Picking one of the gallium-doped crystals by its substitution energy

The question was which of 11 gallium-doped crystals had a substitution energy of 4.438 eV, within 0.060 eV. We calculated the substitution energy one candidate at a time, with MACE-MPA-0+D3(BJ) in MACE. Earlier calculations gave the change in volume per atom of each candidate. The table lists them.

| candidate | crystal structure | defect | change in volume (%) |
|---|---|---|---|
| PbI2 | CdI2 type | Ga-doped, −0.75% biaxial strain in the (0001) plane, cell of 27 atoms | 0.06 |
| ZnSiN2 | R3m | Ga-doped, cell of 28 atoms | -0.16 |
| Si3Sn2C5 | R3m | Ga-doped, cell of 30 atoms | 1.04 |
| CaGeN2 | I-42d | Ga-doped, cell of 32 atoms | 0.49 |
| C | Ia-3 | Ga-doped, cell of 32 atoms | 4.88 |
| Al3As2P | I-4m2 | Ga-doped, cell of 30 atoms | 0.02 |
| ZnN2O6 | Pa-3 | Ga-doped, cell of 36 atoms | 0.01 |
| MgAl2SiO6 | P-3m1 | Ga-doped, cell of 40 atoms | -0.82 |
| GeO2 | P4_2/mnm | Ga-doped, cell of 24 atoms | 0.46 |
| ZnGeO3 | Pnma | Ga-doped, cell of 40 atoms | 0.55 |
| GeSnS4 | P3m1 | Ga-doped, cell of 24 atoms | -2.04 |

The choice followed earlier results for gallium-doped crystals. In these, the substitution energy was mostly higher where the change in volume per atom was larger.

Ga-doped ZnSiN2 was calculated first. The substitution energy was -0.590 eV. This was too low. We picked Ga-doped C, with a larger change in volume per atom of 4.88 %. The result was 4.425 eV. That result lay within the tolerance. This was the crystal looked for, found after two runs.